Choice of a crystal with a prescribed maximum zone-centre phonon frequency without LO shift from crystals of space group P4/nmm that contain fluorine

To find which of 11 crystals of space group P4/nmm that contain fluorine has a maximum zone-centre phonon frequency without LO shift of 633.41 cm⁻¹ within 10.00 cm⁻¹, I calculated the candidates one by one using SevenNet 0.13.0 at the SevenNet-l3i5 level. I list below the volume per atom of the candidates, as known from earlier calculations.

| candidate | volume per atom (Å³) |
|---|---|
| AuPbOF | 16.312 |
| CaClF | 17.778 |
| AgPbOF | 15.977 |
| SrClF | 20.445 |
| SnClF | 20.512 |
| In2PF | 22.028 |
| BaClF | 24.341 |
| LiPbOF | 13.283 |
| HgHF | 12.289 |
| PbClF | 21.125 |
| ZnPbPF | 18.168 |

In earlier results for crystals of space group P4/nmm that contain fluorine, those with a larger volume per atom mostly had a lower maximum zone-centre phonon frequency without LO shift. I relied on this when choosing the next candidate.

I began with SnClF, which gave 222.69 cm⁻¹. As the result was below the target, the next candidate needed a smaller volume per atom. HgHF, with 12.289 Å³, gave 634.20 cm⁻¹. This crystal is the one that was sought, and the search ended after two runs.